Out of 10 crystals of space group P-43m that contain selenium, we want the one with a band gap of 2.0 eV, within 0.1 eV. Candidates are calculated in turn with PBE, using the unnamed plane-wave code.

Here is the volume per atom of each candidate, as found in earlier calculations.

```
candidate  volume per atom (Å³)
Cd4SeS3                   26.89
Be4Se3                    17.29
TiMoSe4                   27.81
SnSe4                     26.83
Cd3HgSe4                  29.96
ZnBe3Se4                  18.82
Zn3BeSe4                  21.86
Zn4SeS3                   20.97
CdHg3Se4                  30.44
Zn4Se3S                   22.65
```

For crystals of space group P-43m that contain selenium, earlier results point to a pattern: when the volume per atom is larger, the band gap is mostly smaller. We choose candidates with that in mind. Starting with Zn4Se3S, we get 1.3 eV. The result falls short, so we pick ZnBe3Se4, whose volume per atom is smaller at 18.82 Å³. We get 2.8 eV. A straight line through the last two results puts the target at a volume per atom of about 20.86 Å³. The nearest remaining candidate is Zn4SeS3, at 20.97 Å³, and it gives 1.7 eV. Look at the interval first. The rule and the results put the wanted volume per atom between 18.82 Å³ and 20.97 Å³. Then look at what is still untried: none of it lands in that interval. That leaves Zn4SeS3 as the closest result, at 1.7 eV, after three runs.